We look for an effective electron mass of 0.35 mₑ, within 0.02 mₑ, among 10 crystals of four elements. The candidates are calculated one after the other with PBEsol, run in VASP.

For every candidate, the minimum direct gap is already known from earlier calculations. Here they are.

```
candidate,structure,minimum direct gap (eV)
CaMgTi2O6,Imm2,2.381
Cs2KSbI6,Fm-3m,2.330
Ag5PS4Cl2,Amm2,1.611
Li2PNO2,Cmc2_1,5.785
AlAgHg2S4,I-42m,0.494
Mg4Te2SeS,Amm2,1.711
Cs3Rb2I3Br2,I4/mmm,3.669
NaLi2Bi3S6,C2/m,1.364
Ge2SnTe2Se,P3m1,0.335
GePbB2O6,R-3,4.300
```

For crystals of four elements, earlier results suggest a pattern. Where the minimum direct gap is larger, the effective electron mass is mostly larger as well. We let this guide the search.

The first candidate is NaLi2Bi3S6, which gives 0.25 mₑ. That is too low, so next we pick a crystal with a larger minimum direct gap: Cs2KSbI6, at 2.330 eV. It gives 0.36 mₑ. That is close enough to 0.35 mₑ, and the search ends with this crystal.